The question here is which pressure gives Sn3PbS4 (R-3m) a change in volume per atom of −2.614 %, to within 0.300 %. Calculations with PBE, run in Quantum ESPRESSO 7.5, are used to answer it. We can perform runs at 1.5, 3, 4.5 and 6 GPa, but at no other settings.

We begin at 6 GPa, which yields −8.838 %. At the outer end of the range, the first run fell short of the target. This leaves one direction open, and the protocol continues with 3 GPa. The value obtained there is −4.926 %.

Assuming a straight-line dependence through the last two runs, the target would be met at about 1.2 GPa. At 1.5 GPa, the nearest available setting, the result is −2.618 %. That is within the tolerance, and no further run is needed.

Each run mentioned above appears once in the table below, in the order of execution.

```
pressure (GPa)	change in volume (%)
6	-8.838
3	-4.926
1.5	-2.618
```